The task is to find which of 12 crystals of two elements has a maximum zone-centre phonon frequency without LO shift of 642 cm⁻¹, to within 20 cm⁻¹. We work through the candidates one by one. The calculations use PW91 in GPAW 26.7.0. Earlier calculations give the volume per atom for each candidate. They are listed in the table below.

| candidate | volume per atom (Å³) |
|---|---|
| ZnO (zinc blende) | 12.2 |
| AlPt (CsCl type) | 14.8 |
| NiSi (CsCl type) | 11.5 |
| PbS (rock salt) | 26.9 |
| Fe3Sn (Cu3Au type) | 13.8 |
| ZrC (rock salt) | 13.0 |
| HfO2 (P4_2/nmc) | 11.3 |
| Si3N4 (I-43d) | 9.8 |
| InC (P6_3/mmc) | 16.5 |
| CoF2 (rutile) | 12.0 |
| YZn (CsCl type) | 22.8 |
| Ag3Pt (Cu3Au type) | 17.1 |

I used a trend from earlier results for crystals of two elements. In these, a larger volume per atom mostly comes with a lower maximum zone-centre phonon frequency without LO shift. We start with Fe3Sn. The result is 250 cm⁻¹. The value is too low, so the next crystal needs a smaller volume per atom. We try Si3N4 (9.8 Å³) and get 911 cm⁻¹. This is too high. So we pick a crystal with a larger volume per atom: ZrC, with 13.0 Å³. It gives 414 cm⁻¹. A linear estimate from the last two results gives a volume per atom of about 11.5 Å³. NiSi is the closest of the remaining candidates, with 11.5 Å³. It gives 203 cm⁻¹. For NiSi, the result went the wrong way. The rule of thumb does not hold here. The volume per atom alone does not decide the result. The search goes on. Since the result is too low, we look for a smaller volume per atom. HfO2 has 11.3 Å³. Its result is 654 cm⁻¹. That matches the target of 642 cm⁻¹ within the tolerance. The search ends with this crystal.